## Screening films that contain scandium by electron affinity

Which of these 8 films that contain scandium has an electron affinity of 2.70 eV, within 0.05 eV? I calculate the electron affinity one candidate at a time, with rev-vdW-DF2 in CP2K 2026.2. I relaxed all crystal structures with PBEsol before these calculations. From previous calculations, the candidates have the following band gaps:

```
candidate        crystal structure    film  band gap (eV)
ScAlN2(001)               I4_1/amd   6.3 Å           1.45
Sc4InN5(001)                  I4/m   6.8 Å           1.21
ScInN2(010)                     Cm   8.9 Å           1.22
Sc3In2N5(100)                 C2/m  18.6 Å           0.18
CaScTlN2(11-20)                R3m   6.8 Å           1.26
MgScSe2I(100)                I-4m2   4.3 Å           1.68
ScCuSe2(110)                 I-42d   8.0 Å           0.88
Sc2InN3(10-10)               P-3m1   5.6 Å           0.36
```

For films that contain scandium, I know from earlier results that the electron affinity is mostly smaller when the band gap is larger. I pick candidates accordingly.

First candidate: ScAlN2(001). Result: 2.58 eV.

Too low a result was obtained, and the next candidate, CaScTlN2(11-20), was picked for its smaller band gap of 1.26 eV. Its result is 2.69 eV.

That matches 2.70 eV, so the search ends here.